This search uses PET-OMat-S in UPET to find the pressure at which Ta3Ru5W2 (P2/m) reaches a change in volume per atom of -2.81 % within 0.20 %. Keep in mind that the search is limited to the settings 4, 8, 12 and 16 GPa, because runs can only be carried out at these.

At 4 GPa, the starting point, the calculation yields -1.48 %.

With the starting setting at one extreme and its result too high, the remaining options all lay in one direction. Following that direction, 12 GPa was run next and gave -4.12 %.

Drawing a straight line through the last two results, we expect the target near 8.0 GPa. We take the closest setting we can, 8 GPa, and get -2.85 %.

This result meets the target within the tolerance, so we stopped the search at this point.